### Finding a target longitudinal speed of sound among crystals of three elements

The question was which of 11 crystals of three elements had a longitudinal speed of sound of 5.2 km/s, within 0.1 km/s. It was answered by PBEsol calculations in VASP 6.6.1, one candidate after another.

Earlier calculations had already given the volume per atom for every candidate, as shown in the following table.

```json
[
  {"candidate": "Hf3MoN4", "structure": "Cmmm", "volume per atom (Å³)": 10.97},
  {"candidate": "LiGaC", "structure": "P6_3/mmc", "volume per atom (Å³)": 12.09},
  {"candidate": "MgCuP", "structure": "P4/nmm", "volume per atom (Å³)": 14.79},
  {"candidate": "Ga3As2N", "structure": "I-4m2", "volume per atom (Å³)": 18.33},
  {"candidate": "In2HgSe4", "structure": "I-4", "volume per atom (Å³)": 28.27},
  {"candidate": "Sc2GaN3", "structure": "P-3m1", "volume per atom (Å³)": 10.60},
  {"candidate": "CdPbS2", "structure": "C2/m", "volume per atom (Å³)": 22.69},
  {"candidate": "Al2In3P5", "structure": "R3m", "volume per atom (Å³)": 23.34},
  {"candidate": "ZrHgS3", "structure": "R-3c", "volume per atom (Å³)": 22.16},
  {"candidate": "AlRh2W", "structure": "P4/mmm", "volume per atom (Å³)": 13.77},
  {"candidate": "K2PtBr4", "structure": "P4/mmm", "volume per atom (Å³)": 33.15}
]
```

Candidates were chosen using a trend seen in earlier results for crystals of three elements, where a larger volume per atom mostly came with a lower longitudinal speed of sound.

1. The first calculation, for Hf3MoN4, gave a longitudinal speed of sound of 6.4 km/s.
2. To bring the value down, a larger volume per atom was needed. Ga3As2N, with a volume per atom of 18.33 Å³, came next and gave 5.2 km/s.

The search ended here, since this crystal was the one being looked for.